## Setting the lattice parameter a of NiPd2PtGe4 (Pm) by share of Ge replaced by Si

This memo records a search for the share of Ge replaced by Si at which NiPd2PtGe4 (Pm) has a lattice parameter a of 5.4962 Å, within 0.0090 Å, using PBEsol in VASP. Calculations can be carried out for 0, 25, 50, 75 and 100 % only, and at no other setting.

The first run, at 50 %, gives 5.5387 Å. With the value too high and no direction yet known, the next setting is 0 %. Result: 5.6263 Å. From a straight line through the two latest results, the target falls at roughly 74 %. The closest available setting is 75 %. It yields 5.5022 Å. This is within tolerance of the target, and the search ends.

All runs described above are listed below in the order in which they were made.

| share replaced (%) | a (Å) |
|---|---|
| 50 | 5.5387 |
| 0 | 5.6263 |
| 75 | 5.5022 |